### Searching crystals that contain iron for a given mean nearest-neighbour distance

Which of 15 crystals that contain iron has a mean nearest-neighbour distance of 2.61 Å, within 0.03 Å? The mean nearest-neighbour distance is calculated with PBE in the unnamed plane-wave code, one candidate at a time.

Candidates with their known mean atomic mass:

```
candidate           mean atomic mass (u)
Mn2FeCo3Ni6 (Pmm2)                    58
Fe7Co5NiPt (Amm2)                     67
MnFeCo2Ni4 (Pmm2)                     58
VFe5Ge2Sn2 (Cm)                       71
CaLaFe2O6 (Fm-3m)                     39
MnFePt (I4mm)                        102
La2ScFeO6 (R-3)                       47
ScFeO3 (R-3c)                         30
Fe2CoNi5 (Pmmm)                       58
Fe3Ge (Cu3Au type)                    60
Mn2Fe2Ni (Fmm2)                       56
Fe3CoNi2 (C2/m)                       57
ScTaFe3Pt3 (P-4m2)                   122
AlFe2BiO6 (R3)                        44
FePt2 (I4/mmm)                       149
```

The choice is guided by earlier results for crystals that contain iron: where the mean atomic mass is higher, the mean nearest-neighbour distance is mostly larger as well. La2ScFeO6 comes first. Its mean nearest-neighbour distance is 2.11 Å. The result falls short of the target, so a crystal with a higher mean atomic mass follows. ScTaFe3Pt3, with 122 u, gives 2.69 Å. A straight line through the last two results puts the target at a mean atomic mass of about 112 u. MnFePt comes nearest among those left, at 102 u, and gives 2.61 Å. The result lies within the tolerance, so this is the crystal being sought.